**Finding the right effective hole mass among crystals of space group Cmc2_1**

Which of 14 crystals of space group Cmc2_1 has an effective hole mass of 0.74 mₑ, within 0.05 mₑ? We calculate the effective hole mass with rev-vdW-DF2 in VASP, one candidate at a time. Earlier calculations give the band gap of each candidate. Here they are.

```
candidate,band gap (eV)
GeO,1.81
CdSnO2,0.30
IF3,1.75
BrF3,2.00
MgGeO2,1.84
GaInS3,1.52
HBr,4.43
SiP,1.11
Sn2SbS2Cl3,0.82
Sn2SbS2Br3,0.82
Sn2SbS2I3,0.67
Ge4Se3S,0.77
ZnSnO2,0.77
HCl,5.63
```

Among crystals of space group Cmc2_1, a larger band gap mostly goes with a larger effective hole mass, according to earlier results. That helps us pick the next candidate.

1. Our first calculation is for Ge4Se3S. It gives 0.37 mₑ.
2. This is too low, so we go to a crystal with a larger band gap. That is MgGeO2, with 1.84 eV. Its result is 0.97 mₑ.
3. A straight line through the last two results puts the target at a band gap of about 1.43 eV. Of the crystals left, GaInS3 comes nearest, at 1.52 eV. It gives 0.77 mₑ.

This is the crystal we were looking for.